Which of 14 crystals that contain thallium has a volume per atom of 13.47 Å³, within 1.00 Å³? We calculate the volume per atom one candidate at a time with MACE-MPA-0 in MACE.

Known values of mean atomic mass for the candidates are as follows.

```
candidate	mean atomic mass (u)
YTl3 (Cu3Au type)	175.5
TlI (CsCl type)	165.6
KTlPb2I6 (C2/m)	141.9
Ga2Tl2Te3S (Cmcm)	120.4
TaNbTl6Se8 (P-43m)	133.2
Ba2LaTlCu2O7 (Pmm2)	65.9
CsTlBr3 (cubic perovskite)	115.4
ScTlCu2O4 (P-6m2)	55.1
InTlP2 (R3m)	95.3
NbTl3Se4 (I-43m)	127.7
CsTlIBr2 (P4/mmm)	124.8
NbTlO4 (Cmmm)	60.2
TlPt5As (P4/mmm)	179.2
Hf2InTlO6 (Amm2)	77.2
```

For crystals that contain thallium, a larger volume per atom has mostly been found together with a higher mean atomic mass, and the selection relies on this.

The search begins with NbTl3Se4. Its calculated volume per atom is 30.97 Å³.

Too high: the next candidate needs a lower mean atomic mass. NbTlO4, at 60.2 u, yields 13.89 Å³.

The search concludes with this crystal, which matches the target.